In this example we search for a value of the pressure. At that value, the lattice parameter c of ScAlIn4N6 (P3m1) should be 16.35 Å, give or take 0.03 Å. We use LDA in CP2K for every run. Keep in mind that only a few settings are available. They are 0, 5, 10, 15 and 20 GPa.

The first run is at 0 GPa. It gives 16.65 Å. The current value is too high. Here the physics helps, since pressure usually shortens the lattice parameters. The next setting is therefore 5 GPa. It gives 16.49 Å.

From the last two runs, a linear estimate gives about 9.4 GPa. The nearest available setting is 10 GPa. It yields 16.35 Å. This is within the tolerance. So the search stops here.